## Which biaxial strain in the (010) plane yields the wanted strain normal to the plane for ZrGa6W (C2/m)

Task: find the biaxial strain in the (010) plane at which the strain normal to the plane of ZrGa6W (C2/m) reaches 0.75 %, within 0.20 %. Calculations with PBE in GPAW 26.7.0 answer this. At -2, -1, +1 and +2 % a run is possible, and at no other setting.

At +2 %, the first result is -1.55 %. The value so far is too low. Since a crystal that is stretched in a plane usually gets thinner across it, the next setting is +1 %. It gives -0.78 %. Drawing a straight line through the last two results puts the target at about -1.0 %. The run at -1 %, the nearest setting, gives 0.85 %. Here the search ends, since the result is within the tolerance.